Among 11 crystals that contain calcium, one is sought whose maximum zone-centre phonon frequency without LO shift equals 444 cm⁻¹ within 20 cm⁻¹. The candidates are calculated one after the other with MACE-MPA-0 in MACE.

The values of bulk modulus from earlier calculations are collected in the following table.

| candidate | bulk modulus (GPa) |
|---|---|
| CaY2Se4 (spinel) | 43.07 |
| CaCu2GeSe2S2 (C2) | 46.58 |
| CaHf2Pb2 (P4/nmm) | 59.95 |
| CaMnSnO4 (Imma) | 120.94 |
| CaIrSO2 (P4/mmm) | 129.09 |
| CaAl8CdCo2 (Cmmm) | 75.12 |
| Ca2SO (Pmma) | 62.35 |
| CaLi4Se2I2 (P4/mmm) | 20.39 |
| CaSc2Si2O8 (P-3c1) | 77.80 |
| SrCaO2 (P-3m1) | 94.07 |
| CaLi4ZnSn2 (R-3m) | 27.16 |

Earlier results for crystals that contain calcium show that those with a higher bulk modulus mostly have a higher maximum zone-centre phonon frequency without LO shift. This guides the choice of candidates.

For CaLi4ZnSn2, the first candidate, the calculation gives 337 cm⁻¹. Since the value is too low, a candidate with a higher bulk modulus is chosen, namely CaY2Se4 (43.07 GPa). The calculation gives 206 cm⁻¹. For CaY2Se4, the result moved in the wrong direction, which shows that the bulk modulus is not the sole guide. The search is continued. As the value falls short of the target, the next candidate should have a higher bulk modulus. This is CaAl8CdCo2, at 75.12 GPa, which gives 450 cm⁻¹. This crystal therefore satisfies the condition, and the search ends after three runs.